**Finding the thickness of a film with (11-20) faces that gives AuPd (R-3m) the wanted mean nearest-neighbour distance**

At which thickness of a film with (11-20) faces does the mean nearest-neighbour distance of AuPd (R-3m) reach 2.703 Å, within 0.001 Å? I answer this question with LDA calculations in VASP 6.6.1. I can only run the calculation at the following settings: 5.6, 7, 8.4 and 9.8 Å.

My first run is at 8.4 Å. The result is 2.715 Å. The value so far is too high, but I do not yet know which way to go. A second run at 9.8 Å gives 2.717 Å.

Since the last step took me further from the target, the next run is at 7 Å, on the other side. It yields 2.703 Å. The run at 7 Å gives 2.703 Å and so meets the target. I stop here.

Here, in the order in which I made them, are all the runs discussed so far.

| thickness (Å) | mean nearest-neighbour distance (Å) |
|---|---|
| 8.4 | 2.715 |
| 9.8 | 2.717 |
| 7 | 2.703 |